**Which share of Si replaced by Sn brings the Debye temperature of SiGe (zinc blende) to a set value?**

For SiGe (zinc blende), find the share of Si replaced by Sn that gives a Debye temperature of 280.6 K, to within 9.0 K. You compute each setting with PET-OMAD-S in UPET. For this task, you pick your runs from 0, 25, 50, 75 and 100 % and from nothing else.

Run one uses 0 % and returns 409.2 K.
The first value is too high, and the setting behind it already lies at the edge of the range. The remaining candidates all lie on one side, and 25 % comes next. It yields 321.2 K.
Still short of the target, you push on to 50 %. The result is 276.0 K.
This lies within the tolerance, so the search stops.

Here are all the runs so far, listed in the order in which they were done.

| share replaced (%) | elastic Debye temperature (K) |
|---|---|
| 0 | 409.2 |
| 25 | 321.2 |
| 50 | 276.0 |